The change in volume per atom of point defects in crystals that contain arsenic: a targeted search

Which of 15 point defects in crystals that contain arsenic has a change in volume per atom of 1.636 %, within 0.100 %? The candidates are calculated one by one with PBE in the unnamed code.

The distance to the site's neighbours of each candidate is known from earlier calculations and is listed below.

| candidate | crystal structure | defect | mean distance to neighbours (Å) |
|---|---|---|---|
| FeMoAs2 | Pmn2_1 | 25% W | 2.5588 |
| Ca2Mg4AsN3 | Cm | Zn-doped, cell of 30 atoms | 2.4756 |
| Ba3BAsO3 | P6_3/mmc | 16.7% F | 1.5050 |
| Nb2AsP | Imm2 | C-doped, cell of 36 atoms | 2.4253 |
| Cd3As2 | P4_2/nmc | Te-doped, cell of 40 atoms | 2.9093 |
| BaZnCuAs2 | I-4m2 | 20% Ni | 2.3480 |
| Al2GaInAsP3 | Cm | Mg-doped, cell of 48 atoms | 2.5180 |
| Al7As5P2 | R3m | Sn-doped, cell of 42 atoms | 2.6254 |
| Ga6SbAs3PN | Cm | Si-doped, cell of 48 atoms | 2.3779 |
| GaInAsP | I2_12_12_1 | Se-doped, cell of 32 atoms | 2.6735 |
| In2AsP | R3m | Sn-doped, cell of 28 atoms | 2.7809 |
| Ta4As3P | C2 | Sb-doped, cell of 32 atoms | 2.7223 |
| Al2Ga3SbAs4 | R3m | Cd-doped, cell of 30 atoms | 2.6270 |
| GaIn2SbAs2 | P3m1 | Si-doped, cell of 36 atoms | 2.5456 |
| RbZn4As3 | P4/mmm | 25% Ga | 2.6093 |

Among point defects in crystals that contain arsenic, a larger distance to the site's neighbours has mostly gone with a larger change in volume per atom in earlier results, and the search makes use of this.

The search begins with Mg-doped Al2GaInAsP3, which gives 0.597 %.

With the value too low, Sn-doped In2AsP is chosen next for its larger distance to the site's neighbours of 2.7809 Å. Its result is 1.720 %.

The result matches the target of 1.636 %, so this is the crystal that was looked for.